Here the goal is a density of 6.190 g/cm³ for ZnCdO2 (P3m1), to within 0.005 g/cm³, by adjusting the biaxial strain in the (0001) plane. I did the calculations with PBE+D3(BJ) in Quantum ESPRESSO. For this I'm restricted to runs at -1.5, -1, -0.5 and 0 %.

First I tried 0 %. That gives 6.127 g/cm³.

So far the value is too low. We know that stretching a crystal usually lowers its density, so the next setting I tried was -0.5 %. It gave 6.160 g/cm³.

A linear estimate from the last two runs gives roughly -0.95 %, so the next run was at -1 %, the closest I can do, with 6.193 g/cm³.

That is within the tolerance, so I stopped there.